Among 10 crystals that contain arsenic, one with an effective hole mass of 0.28 mₑ (tolerance 0.01 mₑ) is sought. Each candidate is calculated in turn with PBEsol in VASP. Each structure was first relaxed with LDA. Band gap for each candidate, from earlier calculations:

| candidate | structure | band gap (eV) |
|---|---|---|
| Al2InBAs4 | Pm | 0.5 |
| In4AsP3 | Amm2 | 0.4 |
| Al2AsP | R3m | 1.2 |
| Al4AsP3 | Amm2 | 1.2 |
| AlGa4In3As8 | Pm | 0.3 |
| AlGaInAs3 | P3m1 | 0.3 |
| Al3Ga2In3As8 | Pm | 0.7 |
| Al2SbAs | R3m | 0.6 |
| Al4GaIn3As8 | Amm2 | 0.9 |
| Ga4AsP3 | Amm2 | 1.2 |

For crystals that contain arsenic, earlier results link a larger band gap mostly to a larger effective hole mass. The next candidate is picked accordingly.

1. For Al4GaIn3As8, tried first, the effective hole mass comes out at 0.14 mₑ.
2. Too low. Next is Al2AsP, whose band gap is larger (1.2 eV). Result: 0.29 mₑ.

This is the crystal sought. The search took two runs.